Take ScGaN2 (P3m1). Which biaxial strain in the (11-20) plane gives it a strain normal to the plane of -0.72 %, to within 0.20 %? We'll find out by running PBE in VASP 6.6.1. Runs are possible at -2, -1, +1 and +2 %. That's the full list.

Start with +2 %. It comes out at -1.56 %. The last value was too low. We know a crystal that is stretched in a plane usually gets thinner across it. That tells us the side to search. -1 % is next, and it gives 0.92 %. Put a straight line through those two points. The target sits at roughly +1.0 %. We run +1 %, the nearest setting, and get -0.83 %. That is inside the tolerance. We end the search after three runs.